### Finding the strain along [1-100] under uniaxial stress that gives MoS2 (R3m) a target band gap

To find the strain along [1-100] under uniaxial stress at which MoS2 (R3m) has a band gap of 0.73 eV (within 0.01 eV), I ran a series of rVV10 calculations in the unnamed plane-wave code. Runs are possible at -2, -1, 0, +1 and +2 % and at no other settings.

At -1 %, the calculation gives 0.84 eV.
That is too high, and a single run does not show which way to go, so the next run was at 0 %. It gave 0.83 eV.
The direction was correct but the step too short, so I went on to +1 %, which gave 0.80 eV.
Still short of the target, though moving the right way. A run further along, at +2 %, gave 0.72 eV.
With the result inside the tolerance, the search stops at this point.